Finding the share of Cl replaced by Se that gives MgZnCl4 (P-4m2) a chosen lattice parameter c

At which share of Cl replaced by Se does the lattice parameter c of MgZnCl4 (P-4m2) reach 10.4931 Å, within 0.0100 Å? We answer this with calculations using r2SCAN+D3(BJ) in VASP 6.6.1. Only the following settings can be used in a run: 0, 3.12, 6.25 and 12.5 %.

The first run, at 6.25 %, gives 10.5163 Å. Too high. A single run does not say which way to change the setting, so the next run is at 0 %. It gives 10.4233 Å.

The target is between what 0 % and 6.25 % give. The next setting, 3.12 %, lies between them and gives 10.4917 Å. This is within the tolerance, so the search ends.

The following table summarizes every run above, listed in the sequence in which it was done.

```
share replaced (%),c (Å)
6.25,10.5163
0,10.4233
3.12,10.4917
```